A longitudinal speed of sound of 4.414 km/s, to within 0.060 km/s, is sought among 10 crystals that contain nickel. Each candidate in turn is calculated with MACE-MPA-0 in MACE. The mean atomic mass of each candidate is already known and is listed below.

```
candidate,mean atomic mass (u)
ZrNi3Si3Ge (Pm),53
Ni3PtSiGe3 (Pm),77
Fe3NiAg2Pt6 (C2/m),134
Ta4CoNi3Si4 (Pm),89
Ni2CuO3 (Cmmm),38
MnCoNi6 (Pmm2),58
NiPdGe (P-62m),79
Al8CoNiCu4Pt2 (Fmm2),61
Li3Ni2SbO6 (C2/c),30
TiNi2W (P4/mmm),87
```

Among crystals that contain nickel, a higher mean atomic mass has mostly gone with a lower longitudinal speed of sound in earlier results, and the choice of candidates is guided by this.

The first candidate is Ni2CuO3, with a longitudinal speed of sound of 6.968 km/s. This is too high, so the next candidate has a higher mean atomic mass: Fe3NiAg2Pt6, with 134 u. It gives 4.427 km/s. The search therefore ends here, after two runs, with this crystal as the answer.